This section describes a search for the biaxial strain in the (0001) plane at which the calculated maximum zone-centre phonon frequency without LO shift of YAuO2 (P6_3/mmc) equals 652.2 cm⁻¹ within 0.5 cm⁻¹. All runs used PBE as implemented in VASP. Runs are available at -1.5, 0, +1.5 and +3 % and at no other settings.

At −1.5 %, the calculated value is 658.7 cm⁻¹. Since the first run was made at an extreme setting and the value obtained was too high, the remaining settings all lie on one side. Of these, 0 % is the next, and it gives 655.0 cm⁻¹. The last two values, joined by a straight line, point to about +1.1 %. Since +1.5 % is the closest available setting, it was used next and gives 652.0 cm⁻¹. As this falls within the tolerance, the search stops, having taken three runs in total.

The following table gives every run mentioned above, in the sequence in which the runs were carried out.

| strain (%) | max. phonon at Γ, no LO shift (cm⁻¹) |
|---|---|
| −1.5 | 658.7 |
| 0 | 655.0 |
| 1.5 | 652.0 |